Using MS2 in GPAW, we compute the band gap of 11 crystals that contain titanium one by one until a candidate reaches 2.210 eV within 0.090 eV. Before computing these values, we optimize the structures with PBEsol.

We list the known mean atomic mass of the candidates below.

```
candidate,structure,mean atomic mass (u)
TiNiGe,half-Heusler,59.7
Ti3Co3SiGe2,P-6,54.9
TiB2,P6/mmm,23.2
TiNiSi,half-Heusler,44.9
TiPd2Ir,Heusler,113.2
KLaTi2O6,P4/mmm,37.0
TiWN2,P-6m2,64.9
Ba2TiSnO6,P4/mmm,53.7
Ca2TiSnO6,P4/mmm,34.3
Sr2TiSnO6,P4/mmm,43.8
TiSiO4,F-43m,23.3
```

The choice of candidates follows a trend seen in earlier results for crystals that contain titanium. In these, a higher mean atomic mass usually comes with a smaller band gap. The first candidate is TiNiGe, whose band gap comes out at 0.651 eV. The result lies below the target, which points to KLaTi2O6 with its lower mean atomic mass of 37.0 u. It yields 2.263 eV. The value matches the target of 2.210 eV within the tolerance, so this crystal ends the search after two runs.